At what biaxial strain in the (001) plane does the density of AlGa2Sb2As (Imm2) reach 5.073 g/cm³, within 0.010 g/cm³? Calculations with PET-MAD-S 1.6 in UPET 0.3.1 answer this. Calculations can be done for -3, -2, -1 and 0 % and for no other setting.

The first setting tried is 0 %. It yields 4.991 g/cm³. The result is too low, and stretching a crystal usually lowers its density. So -2 % is the next setting. It yields 5.098 g/cm³. The runs at -2 % and 0 % lie on either side of the target. A run at -1 %, between them, gives 5.043 g/cm³. -2 % and -1 % are neighbours, and the target of 5.073 g/cm³ falls between their results. Neither is close enough. The better of the two is -2 %, at 5.098 g/cm³. Between them, a straight line crosses 5.073 g/cm³ at about -1.5 %.